For MoN (WC type), the thickness of a film with (11-20) faces is sought at which its mean nearest-neighbour distance comes to 2.1331 Å, within 0.0020 Å, by means of PBE calculations performed with Quantum ESPRESSO 7.5. Calculations are available only at 5.7, 7.2, 8.6 and 10.1 Å, so the answer can be given only in terms of these settings.

The first setting tried is 5.7 Å, which gives 2.0891 Å. With the first run at one end of the range producing a value that was too low, only settings lying on one side were left to examine. Of these, 7.2 Å came next, and the result was 2.1195 Å. This is closer to the target but still short of it, and the search therefore continues in the same direction at 8.6 Å, which yields 2.1225 Å. Since the step moved towards the target but did not reach it, the next run goes further in the same direction, to 10.1 Å, and returns 2.1342 Å. This falls within the tolerance around the target of 2.1331 Å, so the search closes after four runs.